With PET-OMat-S+D3(BJ) in UPET 0.3.1, 8 crystals that contain silicon are calculated one at a time until a Young's modulus within 10 GPa of 362 GPa is found.

For each candidate, the volume per atom is already available from previous calculations, as follows.

```
candidate	structure	volume per atom (Å³)
Si6GeSn5	P3m1	26.217
Si4Se7S	P3m1	21.133
Si3Ge2SnN8	Pm	11.942
SiGe5P8	Cc	20.702
Cu2HgSiTe4	Aem2	27.473
Zr3Si3N8	R3	11.711
SiGe5N8	R-3m	9.700
Mg2SiSnN4	Pc	12.200
```

Within crystals that contain silicon, the volume per atom and the Young's modulus have so far tended to move in opposite directions, those with a larger volume per atom mostly having a lower Young's modulus. This informs the selection.

Candidate 1: SiGe5N8. Result: 439 GPa. This is too high, so a crystal with a larger volume per atom is taken next: Mg2SiSnN4, with 12.200 Å³. It gives 176 GPa. On a linear estimate the target corresponds to a volume per atom of about 10.432 Å³. Among those left, Zr3Si3N8 lies closest with 11.711 Å³. Its result is 194 GPa. After three runs, the search was stopped. The selection rule, applied to the data collected, places the required volume per atom between 9.700 Å³ and 11.711 Å³. No untried candidate lies within these bounds. Nearest result: SiGe5N8, with 439 GPa.